Among 14 crystals of two elements, we look for one whose Drude plasma energy comes to 3.635 eV, allowing 0.300 eV. The Drude plasma energy is obtained with r2SCAN in the unnamed code, candidate by candidate. Geometries were taken from an earlier relaxation with PBEsol. For every candidate the Fermi velocity is already known from earlier calculations. The table below collects these values.

| candidate | mean Fermi velocity (×10⁵ m/s) |
|---|---|
| ScZn (Fd-3m) | 2.08 |
| ZnAu (CsCl type) | 15.91 |
| Ni3Si (Cu3Au type) | 1.72 |
| CuIr (P-3m1) | 4.34 |
| TiMo (CsCl type) | 4.41 |
| PtTe (WC type) | 5.39 |
| CoW2 (fluorite) | 3.64 |
| VB2 (P6/mmm) | 5.20 |
| YC2 (I4/mmm) | 9.74 |
| VGa2 (P6/mmm) | 2.87 |
| InSb (CsCl type) | 11.73 |
| LuC2 (I4/mmm) | 10.63 |
| Li3Si (Cu3Au type) | 6.83 |
| TiH2 (fluorite) | 2.01 |

For crystals of two elements, earlier results link a higher Fermi velocity to a higher Drude plasma energy in most cases. The choice of the next candidate follows this rule.

For Li3Si, the first candidate, the calculation gives 7.103 eV.

This is too high, so a crystal with a lower Fermi velocity comes next: Ni3Si, with 1.72 ×10⁵ m/s. It gives 1.978 eV.

Drawing a straight line through the last two points, one expects the target at a Fermi velocity of roughly 3.37 ×10⁵ m/s. The nearest remaining crystal is CoW2, with 3.64 ×10⁵ m/s, which yields 6.419 eV.

According to a straight line through the two most recent results, the target corresponds to a Fermi velocity of about 2.44 ×10⁵ m/s. Of the crystals not yet calculated, ScZn, with 2.08 ×10⁵ m/s, lies nearest, and it gives 3.568 eV.

This crystal is the one sought, and the search ends after four runs.